Calculations with rSCAN, run in VASP, are used to find the pressure that gives LiAlO2 (R-3m) a minimum direct gap of 8.046 eV within 0.020 eV. Calculations are possible at 0, 1.5, 3 and 4.5 GPa and at no other settings.

The search begins at 1.5 GPa, with a result of 7.843 eV.
The result falls short of the target. To find which way to go, a further run is made at 0 GPa, which gives 7.737 eV.
By a linear estimate from the last two runs, the target lies near 4.4 GPa. The closest available setting, 4.5 GPa, gives 8.042 eV.
This agrees with the target of 8.046 eV within the tolerance. The search stops.